This entry seeks the strain along [010] under uniaxial stress at which NaLiVO2 (Cm) has a volume per atom of 12.46 Å³. A deviation of 0.01 Å³ is accepted. The runs use PBE in VASP 6.6.1. The permitted settings are -0.75, 0, +0.75 and +1.5 %. Runs at other settings are not possible.

A first calculation at -0.75 % yields 12.44 Å³. It is known that stretching a crystal usually gives it more volume. The value reached so far is too low. The next run therefore uses 0 %. Its result is 12.50 Å³. Between -0.75 % and 0 % there is no further setting. Their results enclose the target of 12.46 Å³. Each misses the tolerance. The best available result is 12.44 Å³, from -0.75 %. Interpolating linearly gives about -0.50 % for the target.